The task is to find the pressure that gives Si2GeO6 (C222) a change in volume per atom of -6.7 %, to within 0.2 %. The runs use rigid-ion Morse in LAMMPS. Calculations are available only at the following settings: 2.5, 5, 7.5 and 10 GPa.

A first calculation at 7.5 GPa yields -5.2 %.
The result exceeds the target. A second run at 5 GPa, needed to find the direction, yields -3.6 %.
A straight line through the last two runs reaches the target at about 9.8 GPa. The nearest available setting is 10 GPa, which gives -6.8 %.
With this value inside the tolerance, no further runs are needed.